## Looking among point defects in crystals that contain carbon for one with the wanted defect formation energy

We want to find, among 10 point defects in crystals that contain carbon, one with a defect formation energy of 3.962 eV, give or take 0.200 eV. I calculate the defect formation energy with PBEsol in Quantum ESPRESSO for one candidate after the other.

For reference, these are the outward shifts of the neighbours of the candidates, known from earlier calculations:

| candidate | crystal structure | defect | mean outward shift of neighbours (Å) |
|---|---|---|---|
| NbAlWC | P6_3mc | Al-on-W antisite, cell of 32 atoms | −0.018 |
| Ti2C | Fd-3m | C vacancy, cell of 23 atoms | 0.017 |
| Nb2CS | P6_3/mmc | Nb vacancy, cell of 31 atoms | −0.042 |
| Nb2C | Pnma | C vacancy, cell of 23 atoms | 0.028 |
| TiVCN | P4/mmm | N vacancy, cell of 31 atoms | 0.100 |
| Ti2TaNbC4 | R3m | Ta-on-Nb antisite, cell of 32 atoms | −0.008 |
| Zr2AlC | P6_3/mmc | Zr vacancy, cell of 31 atoms | 0.133 |
| TiSi5C6 | P3m1 | Si-on-C antisite (site 4 of 6), cell of 48 atoms | 0.239 |
| TiC | P6_3/mmc | C vacancy, cell of 31 atoms | 0.048 |
| TaSiC2 | P3m1 | Si vacancy (site 3 of 3), cell of 35 atoms | 0.320 |

In earlier results for point defects in crystals that contain carbon, the ones with a larger outward shift of the neighbours were mostly also the ones with a higher defect formation energy, and that guided the order of the search. The first candidate was the C vacancy in TiC, with a defect formation energy of 1.679 eV. Too low, so the search moved to a larger outward shift of the neighbours. The next candidate, the Si-on-C antisite in TiSi5C6 with 0.239 Å, gave 3.983 eV. Since that is close enough to 3.962 eV, this crystal is the one the search was meant to find, and the search ends after two runs.